## The shear strain between [100] and [010] that gives WMo3N4 (C2/m) a chosen mean nearest-neighbour distance

The task is to find a shear strain between [100] and [010] for WMo3N4 (C2/m). At that shear strain between [100] and [010], the mean nearest-neighbour distance should be 2.117 Å, within 0.002 Å. Calculations with r2SCAN in the unnamed plane-wave code answer this. The settings at which a calculation may be performed are restricted to 0, +2.25, +4.5 and +6.75 %.

The first result is 2.133 Å. It comes from the run at +4.5 %. The value is above the target. The direction is not yet known. A second run at +2.25 % gives 2.148 Å.

Draw a straight line through the last two results. It meets the target near +6.9 %. The closest setting is +6.75 %, which gives 2.116 Å. The target is met within the tolerance. That ends the search after three runs.